### Finding the pressure that gives Ni6Pt2Si7Ge (Pm) a chosen lattice parameter c

The pressure is varied until the lattice parameter c of Ni6Pt2Si7Ge (Pm) comes to 11.0860 Å, within 0.0200 Å. The runs use PET-OMAD-S in UPET. Runs can only be done at 0, 5, 10 and 15 GPa.

The first setting is 0 GPa, and it gives 11.3709 Å. So far the result is too high. It is known that pressure usually shortens the lattice parameters. This points to 5 GPa as the next setting, which gives 11.2284 Å. A straight line through the last two points crosses the target at about 10.0 GPa. Of the available settings, 10 GPa is nearest. It gives 11.0898 Å. This is within the tolerance, and the search ends after three runs.